## Finding the strain along [100] under uniaxial stress that gives TaNbCo6 (P4/mmm) a chosen density

At which strain along [100] under uniaxial stress does the density of TaNbCo6 (P4/mmm) reach 11.305 g/cm³, within 0.008 g/cm³? We answer this with PBEsol calculations in VASP. The calculations cover only the settings -2, -1, 0, +1 and +2 %.

The search opens with a run at +2 %. It yields 11.221 g/cm³.

The value so far is too low. Since stretching a crystal usually lowers its density, the next run moves to 0 %, which gives 11.306 g/cm³.

This lies within the tolerance, and the search ends after two runs.

An interpolation between the runs puts the exact value of 11.305 g/cm³ near +0.02 %.